## FeC5O5 (C2/c): setting the density by pressure

Search log for FeC5O5 (C2/c): which pressure gives a density of 2.19 g/cm³, with a tolerance of 0.02 g/cm³? Each point is an r2SCAN+D3(BJ) calculation in VASP 6.6.1. Of all possible settings, only 0, 1.5, 3 and 6 GPa can be used in a run.

A first run is made at 0 GPa and gives 2.00 g/cm³.

Current result is too low, and pressure raises the density. That points to 1.5 GPa, which comes out at 2.19 g/cm³.

This meets the tolerance. Search finished.